Net spin moment per atom among crystals of three elements

The task is to find, among 12 crystals of three elements, one with a net spin moment per atom of 1.41 μB, within 0.05 μB. Candidates are calculated one by one with PW91 in GPAW 26.7.0. Structure relaxation was done separately, with PBEsol. The density of states near the Fermi level of every candidate has been calculated before. These values appear in the table.

```
candidate,DOS within 0.2 eV of the Fermi level (states/eV per atom)
FeCoPd2 (Heusler),1.5
Sr2MnS4 (I4/mmm),0.4
MgFeGe (P-62m),0.7
Co3Ru2W (P3m1),1.2
Mn2AlB2 (Cmmm),0.6
Fe6CoPd (Amm2),0.8
MnCoNi6 (P4/mmm),1.2
FeCoPt2 (Heusler),1.4
NaTiO2 (R-3m),0.6
Co2Pd5Pt (Pm),1.1
Fe3C2F (P-4m2),0.6
VMnO4 (Cmmm),0.5
```

We rely on a trend seen in crystals of three elements. There, the net spin moment per atom is mostly larger when the density of states near the Fermi level is higher. The trend applies only to crystals of three elements.

Mn2AlB2 is calculated first and gives 0.08 μB. The result is below the target, so we pick a crystal with a higher density of states near the Fermi level. This is FeCoPt2, with 1.4 states/eV per atom. It yields 1.39 μB. The result matches the target within the tolerance. The search ends with this crystal after two runs.